Which biaxial strain in the (001) plane brings the Fermi velocity of CuO (P4_2/mmc) to 3.06 ×10⁵ m/s? We accept results within 0.01 ×10⁵ m/s. Each run is done with GPAW at the PBEsol+D3(BJ) level. Before these calculations, all structures had been relaxed with PBE. Runs are only possible at -1.5, 0, +1.5 and +3 %.

The first run, at +3 %, gives 3.10 ×10⁵ m/s.

The opening run used one end of the settings. Its value is above what we want. Only the settings on one side can help now. With +1.5 %, the result is 3.06 ×10⁵ m/s.

This value is close enough to the target of 3.06 ×10⁵ m/s. The search took two runs.